**Finding the share of Ge replaced by Sn at which SiGe3O8 (C2/m) reaches a target lattice parameter a**

Finding the share of Ge replaced by Sn at which the lattice parameter a of SiGe3O8 (C2/m) is 8.757 Å, within 0.020 Å, took several rigid-ion Morse calculations in LAMMPS, which I describe below. Bear in mind that the calculations can be set up at 0, 33.3, 66.7 and 100 % and at no other settings.

To begin with I tried 33.3 %, which gave 8.875 Å. The value was too high. A single run says nothing about the direction, so the second run went to 100 %, where the result was 9.195 Å. From a linear estimate based on the last two runs, the target should lie near 9 %, so I went to the nearest available setting, 0 %, and got 8.769 Å. Since this lies within the tolerance, the search was complete after three runs.